# Selecting a crystal with a prescribed density from crystals that contain antimony

The search covers 10 crystals that contain antimony and seeks a density of 9.8 g/cm³, within 0.3 g/cm³. The density of each candidate is calculated separately with AM05 in VASP.

For all candidates, the mean atomic mass is already available, as listed below.

\begin{tabular}{lrr}
\hline
candidate & structure & mean atomic mass (u) \\
\hline
Li3Sb & P6\_3/mmc & 35.65 \\
Ga2SbAs & R3m & 84.03 \\
YSb & rock salt & 105.33 \\
Ca6BiSbN2 & Fm-3m & 59.92 \\
KLi2Sb & Heusler & 43.68 \\
Li9Sb2As & Cmcm & 31.74 \\
YPtSb & half-Heusler & 135.25 \\
Al10Sb5As2P3 & Pm & 56.07 \\
GeSb2S4 & I-4m2 & 63.48 \\
GaPb2SbO6 & P4/mmm & 70.19 \\
\hline
\end{tabular}

Earlier results for crystals that contain antimony show that those with a higher mean atomic mass mostly have a higher density. This guides the choice of candidates.

The calculation for Ca6BiSbN2, taken first, yields 4.4 g/cm³. This result is too low, so the next candidate has a higher mean atomic mass: YSb, with 105.33 u. It gives 6.1 g/cm³. The result lies below the target. The search therefore moves to YPtSb, whose mean atomic mass is higher at 135.25 u, and obtains 9.7 g/cm³. With a value of 9.7 g/cm³, YPtSb meets the target of 9.8 g/cm³. The search took three runs.